This section determines, by PBEsol calculations in GPAW 26.7.0, the biaxial strain in the (001) plane that brings the in-plane stress of Al2CuAgSe4 (I-4) to −1.394 GPa with a tolerance of 0.100 GPa. The available runs are restricted to -2, -1, +1 and +2 %.

Run one is made at +1 % and gives 0.646 GPa. The value so far is too high. Since more stretching needs more tensile stress, the next setting lies on the side this indicates, and −2 % gives −1.413 GPa. That lies within tolerance of the target of −1.394 GPa, and the search stops after two runs. Interpolation between the results puts the setting for exactly −1.394 GPa at approximately −1.97 %.